# Matching a set bulk modulus within a group of crystals with the Heusler structure

Which of 15 crystals with the Heusler structure has a bulk modulus of 88 GPa, within 7 GPa? We calculate the bulk modulus for one candidate at a time. Each run uses LDA in Quantum ESPRESSO 7.5.

The table below lists the mean nearest-neighbour distance of each candidate from earlier calculations.

| candidate | mean nearest-neighbour distance (Å) |
|---|---|
| LiCo2Ge | 2.3630 |
| Sc2ZnCd | 2.9014 |
| TaNi2Pb | 2.6590 |
| AlRu2W | 2.6125 |
| TiAlCu2 | 2.5500 |
| ScAlCu2 | 2.6189 |
| AlRu2Mo | 2.6057 |
| Al2CuRh | 2.5492 |
| YPd2Sn | 2.8708 |
| LiAg2Ge | 2.6929 |
| Al2CoCu | 2.4734 |
| LiPd2Ge | 2.5671 |
| LiIn2Ir | 2.7563 |
| ScGaPd2 | 2.6974 |
| TaInNi2 | 2.6135 |

We know something about crystals with the Heusler structure from earlier results. When their mean nearest-neighbour distance rises, their bulk modulus mostly falls. So a candidate with a larger mean nearest-neighbour distance likely has a lower bulk modulus. We begin with YPd2Sn, which gives 137 GPa. We are above the target. Next is Sc2ZnCd, with a larger mean nearest-neighbour distance of 2.9014 Å. Its result is 90 GPa. This is the crystal we were looking for. The search stops here.